Screening sheets that contain tin for a required effective hole mass

This search covers 8 sheets that contain tin. The goal is an effective hole mass of 0.534 mₑ within 0.040 mₑ, and candidates are calculated one after another using LDA in SIESTA.

From earlier calculations, the band gap of each candidate is already known:

```
candidate           form  band gap (eV)
SnS2        single layer            1.4
Sn3PbO4     single layer            2.5
HfSnO3      single layer            3.5
PtSnSe2S2       3 layers            0.6
GeSn2Se3S3  single layer            0.5
TiSn2S6     single layer            0.4
ZrSn2S6         2 layers            0.6
GeSnBi4Te8      2 layers            0.5
```

In earlier results for sheets that contain tin, candidates with a larger band gap mostly showed a larger effective hole mass. That trend guides the selection here.

Starting with Sn3PbO4, we obtain 3.663 mₑ.

To bring the value down toward the target, we try a smaller band gap. TiSn2S6, at 0.4 eV, gives 0.282 mₑ.

Since the value is too low, the next choice is PtSnSe2S2, whose band gap of 0.6 eV is larger. It yields 0.513 mₑ.

That meets the requirement, and this crystal is the one the search was after. The search took three runs.